For Li2ZrN2 (P-3m1), the task is to find the strain along [11-20] under uniaxial stress at which the minimum direct gap comes to 2.272 eV, give or take 0.006 eV. The runs were done with PBEsol in VASP. Keep in mind that we can only run the calculations at -1, 0, +1 and +2 %, so the answer has to be one of those settings.

The first run, at 0 %, gives 2.360 eV. Too high so far. To see which way the value moves, a second run was made at -1 %, with the result 2.276 eV. This is close enough to the target of 2.272 eV, and the search ends after two runs.